Which of 13 point defects in crystals that contain titanium has a substitution energy of 0.9 eV, within 0.2 eV, is determined with r2SCAN+D3(BJ) in the unnamed plane-wave code, the substitution energy being calculated for one candidate at a time. Values of the distance to the site's neighbours, obtained in earlier calculations, are given for each candidate in the following table.

\begin{tabular}{lrrr}
\hline
candidate & crystal structure & defect & mean distance to neighbours (Å) \\
\hline
ZrTiSe2S2 & P3m1 & Br-doped, cell of 24 atoms & 2.71 \\
Ti4Bi2O11 & C2/m & P-doped, cell of 34 atoms & 2.20 \\
Sr2TiO4 & I4/mmm & W-doped, cell of 63 atoms & 1.94 \\
TiS2 & CdI2 type & Nb-doped, cell of 27 atoms & 2.45 \\
TiSnSe2S2 & P3m1 & Sb-doped, cell of 24 atoms & 2.64 \\
TiSe2 & CdI2 type & Te-doped, cell of 27 atoms & 2.70 \\
Ba2ZrTiO6 & Fm-3m & Cl-doped, cell of 40 atoms & 2.35 \\
TiMo3Te2Se6 & Imm2 & P-doped, cell of 24 atoms & 2.36 \\
TiNbAl6 & C2/m & Ga-doped, cell of 24 atoms & 2.80 \\
TiPdMoS6 & Cm & As-doped, cell of 27 atoms & 2.56 \\
Ti & P6/mmm & Zr-doped, cell of 36 atoms & 2.99 \\
Hf2TiTaSe8 & C2/m & P-doped, cell of 36 atoms & 2.48 \\
TiSnSeS3 & P3m1 & Zr-doped, cell of 36 atoms & 2.61 \\
\hline
\end{tabular}

Earlier results for point defects in crystals that contain titanium indicate that a larger distance to the site's neighbours mostly comes with a lower substitution energy, and the candidates are chosen with this in mind.

The search starts with Cl-doped Ba2ZrTiO6, giving 4.0 eV. The result exceeds the target, and a candidate with a larger distance to the site's neighbours is therefore chosen, namely Br-doped ZrTiSe2S2 (2.71 Å). It yields -0.2 eV. From a linear estimate through the last two results, the target corresponds to a distance to the site's neighbours of about 2.62 Å. The closest remaining candidate is Zr-doped TiSnSeS3, with 2.61 Å, which yields -0.9 eV. Against the rule of thumb, the result for Zr-doped TiSnSeS3 lies further from the target, so other factors besides the distance to the site's neighbours must play a role. The search continues. As the value is too low, P-doped TiMo3Te2Se6 is calculated next, its distance to the site's neighbours being smaller at 2.36 Å. The result is 1.2 eV. A distance to the site's neighbours of about 2.40 Å is estimated for the target by a straight line through the last two points. Nb-doped TiS2, with 2.45 Å, comes nearest and yields 1.0 eV. With this result, the search is concluded. This crystal meets the target.